## Screening films with (100) faces by ionisation energy

Which of 11 films with (100) faces has an ionisation energy of 5.469 eV, within 0.080 eV? You calculate the ionisation energy for one candidate at a time with LDA in CP2K 2026.2. The structures come from an earlier relaxation with PBEsol, not with the method used here.

Earlier calculations give the band gap for every candidate. We collect these values in the following table.

| candidate | crystal structure | film | band gap (eV) |
|---|---|---|---|
| Pb5Te2Se3(100) | C2/m | 19.1 Å | 0.613 |
| Ag5Br2Cl3(100) | Immm | 7.8 Å | 0.787 |
| Si2GeC(100) | Pmn2_1 | 6.8 Å | 0.337 |
| ScGaO3(100) | C2/m | 12.5 Å | 3.443 |
| GaIn2As3(100) | I-4m2 | 6.3 Å | 0.206 |
| Te8Se(100) | C2 | 14.8 Å | 0.528 |
| Ga3InO6(100) | – | 12 Å, In at the surface | 2.045 |
| Ga3Bi2P(100) | Imm2 | 4.2 Å | 0.988 |
| Na3VO4(100) | I-42m | 12.5 Å | 2.200 |
| Zn3CdHgSe5(100) | Imm2 | 8.2 Å | 1.172 |
| GaAlN2(100) | Pmn2_1 | 7.9 Å | 2.234 |

Among films with (100) faces, those with a larger band gap mostly have a higher ionisation energy in earlier results, and this guides our choice. You start with Pb5Te2Se3(100), which gives 4.938 eV. The result lies below the target. You move to a larger band gap and pick Zn3CdHgSe5(100) (1.172 eV), which yields 5.513 eV. The value is close enough to 5.469 eV, so this crystal is the answer.